# GeSb2Se4 (I-4m2): adjusting pressure to reach a given volume per atom

For GeSb2Se4 (I-4m2) I look for the pressure that brings the volume per atom to 25.86 Å³ within 0.03 Å³. The runs are r2SCAN calculations done in VASP 6.6.1. I can only run calculations at the following settings: 0, 0.5, 1 and 1.5 GPa.

Beginning with 0 GPa, I get 26.07 Å³. Because pressure lowers the volume per atom, a value that is too high tells me which side to search. I choose 0.5 GPa and obtain 25.84 Å³. This meets the target of 25.86 Å³ within the tolerance, so no further run is needed.